Calculations with HSE06 in VASP are used to find a biaxial strain in its plane for Hf3SeS5 (single layer). At that setting, the electron affinity should equal 4.77 eV within 0.01 eV. The structures used here come from an earlier relaxation with PBEsol. Calculations are available only at the following settings: -0.75, 0, +0.75 and +1.5 %.

A first calculation at +0.75 % yields 4.81 eV. This is too high. One run does not show which way to go. A second run is therefore made at −0.75 %. It gives 4.89 eV.

A straight line through the two latest results suggests about +1.50 %. Since +1.5 % is the nearest setting, we run there. It gives 4.77 eV. This is within the tolerance. No further run is needed.